Finding a crystal with a set transverse speed of sound among crystals of space group P2/m

Which of 13 crystals of space group P2/m has a transverse speed of sound of 2.65 km/s, within 0.10 km/s? I calculate the transverse speed of sound one candidate at a time with MACE-MPA-0 in MACE 0.3.16.

The mean atomic mass is already known for each candidate, as listed below.

```
candidate     mean atomic mass (u)
ZrHf2TiN4                       69
ZnGaFe6                         59
SrLi8CdB4O12                    19
Zr2HfN3                         67
HfWTe2Se2                      129
ScAlGa2N4                       33
ZrTiV2N4                        37
BaSrAs4O12                      40
CuAuSnBi                       147
Fe2CoPt                         91
Cu2PdPtO4                       62
Al6Co2RhRu3                     57
HgSnPb2Te4                     156
```

Earlier results for crystals of space group P2/m show that those with a higher mean atomic mass mostly have a lower transverse speed of sound. I use this to guide the choice. Starting with Zr2HfN3, I obtain 3.71 km/s. That is too high, so I turn to a crystal with a higher mean atomic mass: HfWTe2Se2, at 129 u. It gives 1.44 km/s. The linear estimate from the last two runs is a mean atomic mass near 96 u. The closest remaining candidate is Fe2CoPt, at 91 u. It gives 2.23 km/s. A straight line through the last two results puts the target at a mean atomic mass of about 71 u. Of those left, ZrHf2TiN4 comes nearest (69 u), and it gives 3.67 km/s. The search closes without a hit. Aiming at 2.65 km/s, I expected the wanted mean atomic mass to fall between 69 u and 91 u, following the results so far and the search rule. No candidate left untried falls in that range. My closest result was 2.23 km/s, for Fe2CoPt.